For AlFeCo2 (Heusler), the share of Al replaced by In was sought at which the density of states near the Fermi level equalled 0.643 states/eV per atom to within 0.010 states/eV per atom. The density of states near the Fermi level was calculated with r2SCAN+rVV10 using the unnamed code. The calculations were restricted to 0, 33.3, 66.7 and 100 %, and no other settings were available.

The first run, at 66.7 %, gave 0.542 states/eV per atom. Being too low, the result called for a second run, since one run alone did not indicate the direction. At 33.3 %, the value was 0.476 states/eV per atom.

The direction of the last step was wrong. A run on the other side, at 100 %, gave 0.637 states/eV per atom. The value was within the tolerance, so the search concluded after three runs.

The runs were made in the order shown in the table below.

```
share replaced (%)	DOS within 0.4 eV of the Fermi level (states/eV per atom)
66.7	0.542
33.3	0.476
100	0.637
```